## Crystals that contain magnesium: search by maximum zone-centre phonon frequency without LO shift

We search 11 crystals that contain magnesium for one with a maximum zone-centre phonon frequency without LO shift of 502.3 cm⁻¹, within 10.0 cm⁻¹, and calculate each candidate in turn with PBEsol in VASP.

The following table gives the volume per atom of the candidates, taken from earlier calculations.

```
candidate,volume per atom (Å³)
Mg2Cu (antifluorite),20.02
NaMgBi (P4/nmm),28.48
Mg2Al3InO8 (R-3m),10.34
Mg2TeSe (P-4m2),29.59
MgF2 (P4_2/mnm),10.89
K2MgF4 (I4/mmm),14.71
Mg2SnTe3 (Immm),27.77
Mg2Ge (antifluorite),21.44
Mg2Zn2TeS3 (P3m1),23.02
Mg2CdN2 (P-3m1),12.60
MgSe (R3m),26.15
```

For crystals that contain magnesium, earlier results link a larger volume per atom to a lower maximum zone-centre phonon frequency without LO shift in most cases, and we pick candidates accordingly.

We begin with NaMgBi and obtain a maximum zone-centre phonon frequency without LO shift of 261.0 cm⁻¹.

This is too low, so we move to a crystal with a smaller volume per atom: K2MgF4, with 14.71 Å³. It gives 488.4 cm⁻¹.

From the last two points, a straight line gave about 13.87 Å³ for the volume per atom at the target. Mg2CdN2, with 12.60 Å³, was nearest among those left and gave 499.6 cm⁻¹.

This crystal matches the target of 502.3 cm⁻¹, and the search ends.